## Selecting from crystals that contain zinc by elastic constant C12

Goal: among 16 crystals that contain zinc, find one with an elastic constant C12 of 27.73 GPa within 2.00 GPa. Each candidate is calculated in turn with rev-vdW-DF2 using CP2K.

From earlier calculations, each candidate has a known volume per atom:

| candidate | structure | volume per atom (Å³) |
|---|---|---|
| ZnTe | zinc blende | 29.53 |
| Sr2ZnP2 | I4/mmm | 29.56 |
| LuZn | CsCl type | 20.75 |
| Sc2ZnPd | Heusler | 18.14 |
| YZn | CsCl type | 22.54 |
| Mg2ZnAg | Heusler | 18.24 |
| ZnSnS2 | R3m | 25.31 |
| ZnCd3Te4 | P3m1 | 34.48 |
| ZrZn | CsCl type | 18.37 |
| ZnIn2Ag | Heusler | 21.77 |
| Zn2SeS | P-4m2 | 21.69 |
| LaZn | CsCl type | 26.60 |
| ZnPb3Se3S | R3m | 32.61 |
| ScZn | CsCl type | 18.51 |
| ZnCd3Se3S | R3m | 27.03 |
| Zn3CdS4 | P-43m | 21.41 |

Earlier results for crystals that contain zinc show that those with a larger volume per atom mostly have a lower elastic constant C12. This guides the choice.

Starting with Zn2SeS gives 31.20 GPa. Since the result exceeds the target, YZn follows, with a larger volume per atom of 22.54 Å³, and yields 47.83 GPa. This time the rule fails: YZn moves away from the target, so more than volume per atom is at play. The search proceeds. With the value too high, LaZn is tried next for its larger volume per atom of 26.60 Å³. Result: 37.26 GPa. Drawing a straight line through the last two points suggests a volume per atom of roughly 30.26 Å³, so Sr2ZnP2 (29.56 Å³) is next. It gives 27.36 GPa. This is the crystal that was looked for. It meets 27.73 GPa, and the search needed four runs.